This section determines the share of Sn replaced by Si at which SnC (zinc blende) attains a density of 5.264 g/cm³, within 0.200 g/cm³, using LAK calculations carried out in VASP. Calculations are available at 0, 25, 50, 75 and 100 % and at no other settings.

We begin at 25 %, where the calculation yields 6.064 g/cm³.

This is too high. Since a single run does not show in which direction to move, a second run is made at 0 %. It gives 6.545 g/cm³.

Drawing a straight line through the two latest points, one expects the target at roughly 67 %. At 75 %, the nearest setting available, the calculation gives 4.430 g/cm³.

A straight line through the last two runs reaches the target at about 45 %. The nearest available setting is 50 %, which gives 5.370 g/cm³.

The target of 5.264 g/cm³ is thereby met within the tolerance, after four runs in all.

The complete sequence of runs, as carried out, is summarised in the following table.

| share replaced (%) | density (g/cm³) |
|---|---|
| 25 | 6.064 |
| 0 | 6.545 |
| 75 | 4.430 |
| 50 | 5.370 |